### A target formation energy among crystals that contain yttrium

The aim is to find, among 10 crystals that contain yttrium, one with a formation energy of -1.17 eV/atom, to within 0.10 eV/atom. The formation energy is calculated with PBE in GPAW 26.7.0, one candidate at a time.

The table gives the known mean atomic mass for every candidate.

```
candidate     structure  mean atomic mass (u)
YRe2SiC            Cmcm                100.28
YScAl8In2N12         Cm                 31.14
Na3YMgSe4         P-43m                 55.34
LuY           CsCl type                131.94
KYPt2Sb2           Pmm2                126.95
YNbO4            I4_1md                 40.97
YNbO4              P2_1                 40.97
Y2GaCd2As          Amm2                 91.21
YAg2B2C          I4/mmm                 56.38
LaYRu4Sb4          C2/m                111.91
```

Earlier results for crystals that contain yttrium show that those with a higher mean atomic mass mostly have a higher formation energy, which guides the choice.

Starting with YNbO4 (I4_1md), the calculated formation energy is -3.09 eV/atom. The result falls short, so a higher mean atomic mass is tried: YRe2SiC, at 100.28 u, gives -0.48 eV/atom. A linear estimate from the last two results places the target near a mean atomic mass of 84.60 u. The closest remaining candidate is Y2GaCd2As, at 91.21 u, which gives -0.58 eV/atom. That is too high. The next candidate has a lower mean atomic mass: YAg2B2C (56.38 u), which gives -0.09 eV/atom. The rule of thumb fails for YAg2B2C, whose result lies further from the target. The mean atomic mass is not the only factor. The search goes on. As the value is above the target, Na3YMgSe4 is chosen next for its lower mean atomic mass of 55.34 u. It yields -1.13 eV/atom. That matches the target of -1.17 eV/atom within the tolerance, so this is the crystal looked for, found after five runs.